The task is to find the biaxial strain in the (110) plane at which the mean nearest-neighbour distance of LaRhGe3 (I4mm) reaches 2.5578 Å, within 0.0020 Å. r2SCAN calculations in VASP provide the answer. We can run calculations only at -3, -1.5, 0, +1.5 and +3 %.

The first run, at 0 %, gives 2.5901 Å. The current result is too high, and stretching a crystal usually moves its atoms apart. The search therefore tries -1.5 % next and obtains 2.5723 Å. The straight line through the two latest runs hits the target at about -2.7 %. We take -3 %, the nearest setting, and obtain 2.5572 Å. This lies within the tolerance around the target of 2.5578 Å, so the search stops after three runs.